For Pb6SeS5 (C2/m), the mean nearest-neighbour distance depends on pressure. Which value gives 2.966 Å, within 0.003 Å? PET-OMat-S calculations in UPET 0.3.1 decide. Only a limited set of settings is available. It consists of 0, 1, 2 and 4 GPa.

At 0 GPa, the first run gives 2.991 Å. Our value is too high. Because pressure usually brings the atoms closer together, the search moves toward 1 GPa. That run gives 2.973 Å. Right direction, too short a step. We go on to 2 GPa and get 2.957 Å. The search ends without a match. Settings 1 GPa and 2 GPa are neighbours, and 2.966 Å falls between their results. Both miss the tolerance. Of the two, 1 GPa comes closest at 2.973 Å. Linear interpolation puts the target near 1.4 GPa.